# Strain along [001] under uniaxial stress as a control on the minimum direct gap of SrZrTiPbO6 (Pmm2)

We ask at which strain along [001] under uniaxial stress the minimum direct gap of SrZrTiPbO6 (Pmm2) reaches 4.33 eV, within 0.01 eV, and answer with HSE06 calculations in VASP. The structures come from an earlier relaxation with PBE. We treat the settings as a discrete list: -3, -1.5, 0, +1.5 and +3 %. A run at any value outside this list is not possible.

At 0 %, our first run yields 4.30 eV. The value lies below the target. A single run gives no direction, so we add a second run at −1.5 %, which gives 4.28 eV.

That moves us away from the target. We turn round and run at +3 %, which gives 4.36 eV. The last two runs, joined by a straight line, put the target at about +1.3 %. We take +1.5 % as the nearest setting and find 4.33 eV. The result matches 4.33 eV within the tolerance, which ends the search.